Calculations with vdW-DF-cx in SIESTA are used to find, among 10 crystals of space group Pm-3m, a crystal with a formation energy of -1.3328 eV/atom, within 0.0500 eV/atom. The candidates are treated one at a time. The following table lists the volume per atom of the candidates, taken from earlier calculations.

| candidate | volume per atom (Å³) |
|---|---|
| Ca3TlN | 23.32 |
| HfTa3C4 | 11.31 |
| NaLi3H4 | 10.03 |
| Sr3PbO | 27.00 |
| Ca3BiN | 22.94 |
| Na3LiH4 | 13.15 |
| Ca3PbO | 22.33 |
| Ni3PtSi8 | 14.19 |
| Ca3SbN | 22.40 |
| Ba3PbO | 32.19 |

In selecting candidates, use is made of the observation, based on earlier results for crystals of space group Pm-3m, that a larger volume per atom is mostly associated with a lower formation energy. As the first candidate, NaLi3H4 is calculated, yielding a formation energy of -0.3925 eV/atom. The result is above the target, which points to a crystal with a larger volume per atom. For Ca3SbN, with a volume per atom of 22.40 Å³, the value obtained is -1.3763 eV/atom. This crystal is therefore the one that was sought, and the search ends after two runs.